We next determine the biaxial strain in the (001) plane that gives Ni7IrSi6Ge2 (Pm) a density of 7.224 g/cm³, within 0.010 g/cm³, through a series of PBE calculations in the unnamed plane-wave code. Runs are available at 0, +1, +2 and +3 % and at no other settings.

The first run, at 0 %, gives 7.367 g/cm³.

The value so far is too high. Since stretching a crystal usually lowers its density, the next run moved to +2 %, which gave 7.222 g/cm³.

The result falls within the tolerance, so this setting is the one we keep.